Calculations with r2SCAN in the unnamed plane-wave code are used to find the pressure at which the density of Si7Ge3Sn4 (R3m) equals 4.48 g/cm³ to within 0.01 g/cm³. Only the settings 0, 1.5, 3 and 4.5 GPa were available for the runs.

Starting at 0 GPa, the calculation gives 4.30 g/cm³.

It is known that pressure raises the density. With the present value too low, the next run therefore uses 1.5 GPa, which yields 4.40 g/cm³.

A straight line through the last two runs reaches the target at about 2.7 GPa. The nearest available setting is 3 GPa, and it gives 4.48 g/cm³.

Since this result is close enough to the target of 4.48 g/cm³, the search ends.